Which of the 13 crystals that contain aluminium has a minimum direct gap of 3.3 eV, within 0.2 eV? We calculate the minimum direct gap of one candidate after another with r2SCAN in GPAW. The calculations use crystal structures that had already been relaxed with another method, PBEsol.

What we know beforehand is the mean atomic mass of every candidate, listed here:

| candidate | structure | mean atomic mass (u) |
|---|---|---|
| Al2SbAs | P3m1 | 62.66 |
| KNa2AlF6 | Fm-3m | 22.60 |
| Lu2ScAlO6 | P4/mmm | 51.79 |
| AlGa5As4P2 | R3 | 61.44 |
| Al7As3P4 | Cm | 38.40 |
| GaAl3As4 | P-43m | 56.29 |
| GaAl3N4 | Cm | 25.84 |
| Al2GaAs3 | Cc | 58.08 |
| AlGaO3 | Pmn2_1 | 28.94 |
| YAl2GaN4 | P3m1 | 33.58 |
| AlGa5As3P3 | Pmm2 | 57.77 |
| AlBN2 | P3m1 | 16.45 |
| Al2GaSb2As | Cm | 73.69 |

Earlier results for crystals that contain aluminium show that those with a higher mean atomic mass mostly have a smaller minimum direct gap, and we use this to guide the choice of the next candidate.

1. The first candidate is AlBN2, whose minimum direct gap comes out at 5.6 eV.
2. Since the result is above the target, we turn to a crystal with a higher mean atomic mass, namely YAl2GaN4 (33.58 u). It gives 2.8 eV.
3. A linear estimate based on the last two results gives a mean atomic mass of about 30.52 u, and AlGaO3, with 28.94 u, is closest among the remaining candidates. Its result is 3.2 eV.

AlGaO3 meets the target of 3.3 eV with 3.2 eV, after three runs.